This section describes a search for the biaxial strain in the (100) plane that brings the strain normal to the plane of Mg2AlCuSe4 (I-42m) to 4.00 %, with a tolerance of 0.40 %. All runs use r2SCAN+D4+SOC in the unnamed code. The available settings are limited to -3, -1.5, +1.5 and +3 %, and no runs are possible at other values.

The first run is made at +1.5 % and gives −2.03 %. Because a crystal that is stretched in a plane usually gets thinner across it and the current value is too low, −1.5 % is chosen for the next run. It yields 1.98 %. A straight line through the last two runs reaches the target at about −3.0 %. The nearest available setting, −3 %, is used next and gives 3.90 %. The target is thereby met within the tolerance, so no further runs are made.